So we have 15 carbon-doped crystals that contain boron to pick from. Target substitution energy: 1.855 eV, tolerance 0.100 eV. Calculations are MACE-MPA-0 in MACE, one crystal at a time.

Here is what earlier calculations give for the change in volume per atom of each candidate.

| candidate | crystal structure | defect | change in volume (%) |
|---|---|---|---|
| GaB2N3 | Imm2 | C-doped, cell of 30 atoms | 1.0 |
| B3PN2 | P3m1 | C-doped, cell of 24 atoms | 1.8 |
| AlBN2 | R3m | C-doped, cell of 32 atoms | 1.0 |
| Fe2B | I4/mcm | C-doped, cell of 24 atoms | −0.6 |
| Mn2AlB2 | Cmmm | C-doped, cell of 25 atoms | −0.7 |
| Al3BAs4 | P3m1 | C-doped, cell of 32 atoms | −3.8 |
| Sc3InB | Pm-3m | C-doped, cell of 35 atoms | −1.0 |
| CrAlB3 | Cm | C-doped, cell of 30 atoms | −0.6 |
| B2PN | R3m | C-doped, cell of 28 atoms | −4.2 |
| GaB2As3 | P3m1 | C-doped, cell of 24 atoms | −0.7 |
| RhB | NiAs type | C-doped, cell of 32 atoms | −0.1 |
| B4PN3 | Cm | C-doped, cell of 32 atoms | 1.2 |
| MoB2 | P6_3/mmc | C-doped, cell of 48 atoms | −0.7 |
| BN | wurtzite | C-doped, cell of 72 atoms | 1.1 |
| YB2 | P6/mmm | C-doped, cell of 24 atoms | −1.6 |

We look at earlier results for carbon-doped crystals that contain boron. Those with a larger change in volume per atom mostly show a higher substitution energy. So we choose with that in mind.

1. For C-doped BN, the substitution energy is 2.898 eV. That's our starting point.
2. The value is too high, so we move to a smaller change in volume per atom. We take C-doped Fe2B (−0.6 %) and get 1.828 eV.

That matches 1.855 eV. This is the one. It took two runs.